This search looks for the share of Si replaced by Ge that gives TiSi (Pnma) a lattice parameter b of 3.6432 Å, with a tolerance of 0.0010 Å. All runs use MACE-MPA-0 in MACE. The available settings are limited to 0, 6.25, 12.5 and 25 %.

Starting at 0 % gives a value of 3.6349 Å. Run one, at the end of the available range, fell short of the target. This left settings on a single side only. The next choice was 12.5 %, with a result of 3.6452 Å. With the target between the values at 0 % and 12.5 %, the run at 6.25 % comes next and gives 3.6395 Å. The target of 3.6432 Å falls between the results of the neighbouring settings 6.25 % and 12.5 %. No setting lies between them, and neither result is within the tolerance. 12.5 % gives the closest value, 3.6452 Å. Linear interpolation estimates the crossing at about 10.3 %.

The table below lists all runs described above, in the order in which they were made.

| share replaced (%) | b (Å) |
|---|---|
| 0 | 3.6349 |
| 12.5 | 3.6452 |
| 6.25 | 3.6395 |